At which biaxial strain in its plane does the mean nearest-neighbour distance of WMoS4 (single layer) reach 2.4517 Å, within 0.0010 Å? This was determined by GFN1-xTB calculations in tblite. Runs can be carried out at 0, +1, +2 and +4 % and at no other settings.

Starting at 0 %, the calculation returns 2.4236 Å. The result up to this point is too low. Given that stretching a crystal usually moves its atoms apart, the setting +1 % is taken next, and it gives 2.4303 Å.

A straight line through the last two runs reaches the target at about +4.2 %. The nearest available setting, +4 %, gives 2.4521 Å. As this lies within the tolerance around the target value, 2.4517 Å, the search stops here after three runs.